**Search over thickness of a film with (001) faces for a target band gap in Na2SO4 (Fddd)**

At which thickness of a film with (001) faces does the band gap of Na2SO4 (Fddd) come to 4.913 eV, within 0.007 eV? Calculations with PBEsol in GPAW 26.7.0 give the answer. Keep in mind that runs exist for 6.2, 9.3, 12.3 and 15.4 Å only.

The search begins with a run at 6.2 Å. The result is 4.793 eV. The first run was made at an extreme setting, and the result was below the target. Only one side of the range is left to try. With 12.3 Å the value is 4.913 eV. This is within the tolerance, so the search stops here.